Which of 8 crystals that contain nitrogen has an elastic constant C44 of 167.01 GPa, within 5.00 GPa? I calculate the elastic constant C44 one candidate at a time with r2SCAN in the unnamed code. For each candidate, the formation energy is already known from earlier calculations:

| candidate | structure | formation energy (eV/atom) |
|---|---|---|
| VMoN2 | P-6m2 | -0.90 |
| In3AsN2 | I-4m2 | -0.02 |
| WMoN2 | P-6m2 | -0.30 |
| Y3InN | Pm-3m | -1.20 |
| TaMoN2 | P-6m2 | -0.82 |
| Ga2In5N7 | R3m | -0.18 |
| Zn2GaPN4 | I-4 | -0.59 |
| NbMoN2 | P-6m2 | -0.84 |

For crystals that contain nitrogen, earlier results show formation energy and elastic constant C44 mostly moving in opposite directions: a higher formation energy usually means a lower elastic constant C44. I pick candidates accordingly.

The first candidate is Ga2In5N7, and its elastic constant C44 comes out as 52.36 GPa. Too low. I pick VMoN2, with a lower formation energy of -0.90 eV/atom, and get 198.52 GPa. The linear estimate from the last two runs is a formation energy near -0.74 eV/atom. The closest remaining candidate is TaMoN2, at -0.82 eV/atom. It gives 156.58 GPa. Fitting a straight line to the last two results gives a formation energy of about -0.84 eV/atom. The nearest candidate left is NbMoN2, at -0.84 eV/atom, which gives 165.40 GPa. It matches the target of 167.01 GPa, and I stop after four runs.